Crystals that contain germanium screened for a wanted minimum direct gap

Which of 13 crystals that contain germanium has a minimum direct gap of 4.8 eV, within 0.2 eV? We calculated the minimum direct gap with PBEsol in Quantum ESPRESSO, one candidate at a time. For each candidate, the formation energy is known from earlier calculations, as shown in the following table.

```
candidate      structure  formation energy (eV/atom)
Si5GeN8             R-3m                      −0.970
GePb4TeSe4           R3m                      −0.438
Si3GeO8              R3m                      −2.520
Ge3SnO8               P2                      −1.707
HfGeO4           P-42_1m                      −2.607
Ru4Si3Ge              R3                      −0.597
CsRbGe2Cl6        P4/mmm                      −1.383
Si3Ge               P3m1                       0.022
Ge4SnTe2Se3          R3m                      −0.211
Li4Zr2SiGeO10      P-4m2                      −2.650
Si11Ge3              R3m                       0.011
TiGe2SnO6           P4mm                      −1.742
Hf5GeN8            F-43m                      −1.479
```

The choice of candidates followed a trend from earlier results for crystals that contain germanium. In these, the minimum direct gap mostly falls as the formation energy rises.

For Si5GeN8, the first candidate, the minimum direct gap is 2.4 eV.

The result falls short of the target. HfGeO4, with its lower formation energy of −2.607 eV/atom, gives 2.5 eV.

The value is too low. The next candidate, Li4Zr2SiGeO10, has a lower formation energy of −2.650 eV/atom and gives 4.7 eV.

Its value matches 4.8 eV within the tolerance, so this crystal is the one we looked for.